Among 13 films with (11-20) faces, I looked for one with an electron affinity of 2.9 eV, within 0.1 eV. I calculated the electron affinity with AM05 in SIESTA, one candidate at a time. From earlier calculations I already have the band gap of every candidate. They are listed here:

```
candidate	crystal structure	film	band gap (eV)
MgZnSe2(11-20)	P3m1	4.1 Å	3.2
Cd3Hg3Te2Se4(11-20)	–	7 Å, Se at the surface	1.0
LiTaO3(11-20)	R-3	10.5 Å	4.1
SbAs(11-20)	R3m	10.1 Å	0.2
ZnCd2SeS2(11-20)	P3m1	8.3 Å	2.0
AlN(11-20)	wurtzite	6.3 Å	2.9
GaIn2Sb3(11-20)	P3m1	6.8 Å	0.3
KYS2(11-20)	R-3m	4.0 Å	3.2
AlP(11-20)	wurtzite	7.7 Å	1.8
LaLuO3(11-20)	P3m1	5.6 Å	3.0
RbLaO2(11-20)	R-3m	5.6 Å	2.0
Hg2TeS(11-20)	R3m	4.4 Å	1.7
TiHgN2(11-20)	P3m1	5.1 Å	1.5
```

I chose candidates using a trend from earlier results for films with (11-20) faces. Within this group, a larger band gap is mostly accompanied by a smaller electron affinity.

The search began with Cd3Hg3Te2Se4(11-20), which gave an electron affinity of 4.5 eV. Too high. I picked ZnCd2SeS2(11-20) next, with a larger band gap of 2.0 eV, and obtained 3.9 eV. The last two results place the target at a band gap of about 3.7 eV on a straight line. Nearest among the remaining crystals is LiTaO3(11-20) (4.1 eV), which gave 2.8 eV. The value is close enough to 2.9 eV, so this crystal is the one I wanted, found after three runs.